The aim here is to find, among 12 crystals that contain gallium, one with a formation energy of -0.5300 eV/atom to within 0.0600 eV/atom. Each candidate gets its own LDA calculation in VASP, one after the other.

The table below collects the mean nearest-neighbour distance of each candidate, taken from earlier calculations.

```
candidate   structure  mean nearest-neighbour distance (Å)
ScGaIn4N6        P3m1                               2.0701
Ga3As2P         I-4m2                               2.3887
TaGaO4         P3_121                               1.8164
LiGaNi          P-62m                               2.4566
GaIn2Sb2As       P3m1                               2.6567
GaB3As4           R3m                               2.0945
AlGa2N3          P3m1                               1.9067
GaAl3N4         P-43m                               1.8897
GaInAsN          P3m1                               2.2124
Ga7Pt3          Im-3m                               2.5524
AlGaInN3         P2_1                               1.9311
YScGa2N4         P2/m                               2.1698
```

We lean on earlier results for crystals that contain gallium, in which a larger mean nearest-neighbour distance mostly goes together with a higher formation energy.

First up is AlGa2N3, with a formation energy of -1.1176 eV/atom. Since we fell short, the next candidate is GaB3As4, whose mean nearest-neighbour distance is larger at 2.0945 Å. It comes out at 0.0544 eV/atom. Drawing a straight line through the two latest results, the target should sit at a mean nearest-neighbour distance of roughly 2.0009 Å. Among those left, ScGaIn4N6 is nearest at 2.0701 Å. Its result is -0.5532 eV/atom. This crystal meets the target of -0.5300 eV/atom, which completes the search.